At what pressure does the minimum direct gap of Al2CO (P-6m2) reach 2.022 eV, within 0.010 eV? Calculations with PBEsol in VASP answer this. The choice of settings is fixed. Calculations can be done at 0, 3, 6 and 9 GPa, and at no other values.

Run one is at 0 GPa. It yields 1.788 eV. The first run used the setting at one end of the range. Its result was too low. Only settings on one side remain, so 6 GPa comes next. It gives 1.950 eV. The linear estimate from the last two runs is 8.7 GPa. Nearest to that is 9 GPa, which gives 2.026 eV. It meets the tolerance. In total the search took three runs.

The table below lists every run described above, in the order in which it was made.

```
pressure (GPa)  minimum direct gap (eV)
0                                 1.788
6                                 1.950
9                                 2.026
```